**Searching among crystals that contain yttrium for a target density of states near the Fermi level**

Among 12 crystals that contain yttrium, we search for one with a density of states near the Fermi level of 0.9 states/eV per atom within 0.1 states/eV per atom, calculating each candidate separately with PBE in the unnamed plane-wave code. Values of volume per atom from earlier calculations are collected for all candidates in the following table.

```
candidate	volume per atom (Å³)
KYAg8 (C2/m)	22.8
YNbSi2 (Pmc2_1)	18.1
YTaGa6 (I4mm)	17.9
YGaIn2P4 (Pmm2)	21.0
YPt2SnP (P4/nmm)	19.9
Y6MgAg (P-6m2)	29.0
YSc3BN5 (R3m)	10.9
YMg (CsCl type)	27.5
LaYFe2O6 (P4/mmm)	11.1
LaY4As5 (R-3m)	25.7
CsYCd8 (C2/m)	33.0
LaY (R3m)	34.7
```

For crystals that contain yttrium, earlier results show that a larger volume per atom mostly goes with a higher density of states near the Fermi level, and the choice of candidates followed this trend.

We start with KYAg8, which gives a density of states near the Fermi level of 0.3 states/eV per atom. Since the value is too low, the next candidate is CsYCd8, with a larger volume per atom of 33.0 Å³. Its result is 0.5 states/eV per atom. This is too low, so a crystal with a larger volume per atom is next: LaY, whose volume per atom is 34.7 Å³. It gives 1.6 states/eV per atom. To reach the target of 0.9 states/eV per atom, the search rule and the values obtained so far call for a volume per atom in the range 33.0 Å³ to 34.7 Å³. The untried candidates all lie outside this range, and for this reason no further runs were made. The best result remains that of CsYCd8, 0.5 states/eV per atom.